For TaCrP8 (C2), the question is which biaxial strain in the (001) plane brings the strain normal to the plane to -0.67 %, within 0.07 %. Runs with PBEsol in VASP 6.6.1 settle it. For this question the available settings are -2, -1, +1 and +2 %, and the answer must be drawn from among them.

The first run, at -2 %, gives 0.78 %. It helps here to recall that a crystal that is stretched in a plane usually gets thinner across it. The value obtained so far is too high, so the next run uses -1 %, on the side this indicates, and yields 0.37 %.

A linear estimate from the last two runs places the target near +1.5 %. We take the nearest available setting, +2 %, and obtain -0.69 %. This lies within the tolerance of the target, so the search ends after three runs.